Using FLEUR with PBE, candidates from 11 crystals of space group I-4m2 that contain nitrogen are calculated one by one until one has a minimum direct gap of 0.979 eV within 0.070 eV. Relaxation of the structures had been done with PBEsol ahead of these runs. Known values of mean atomic mass for the candidates are as follows.

| candidate | mean atomic mass (u) |
|---|---|
| AlB2PN2 | 17.9 |
| La3Ti2N3O4 | 51.5 |
| AlGa2N3 | 34.7 |
| GaB2PN2 | 25.1 |
| Al2BN3 | 17.8 |
| AlIn2N3 | 49.8 |
| Ga2InN3 | 49.4 |
| B3PN2 | 15.2 |
| B3AsN2 | 22.6 |
| YSc2InN4 | 43.7 |
| Sc2InN3 | 41.1 |

Among crystals of space group I-4m2 that contain nitrogen, earlier results show that a higher mean atomic mass mostly goes with a smaller minimum direct gap, and the choice follows this.

First up: B3PN2, with a minimum direct gap of 1.589 eV. Above target, so the search moves to a higher mean atomic mass: GaB2PN2 at 25.1 u gives 0.877 eV. Linear estimate: a mean atomic mass near 23.7 u. The closest remaining candidate is B3AsN2 at 22.6 u, which yields 0.984 eV. This crystal is the one sought, matching 0.979 eV. The search ends after three runs.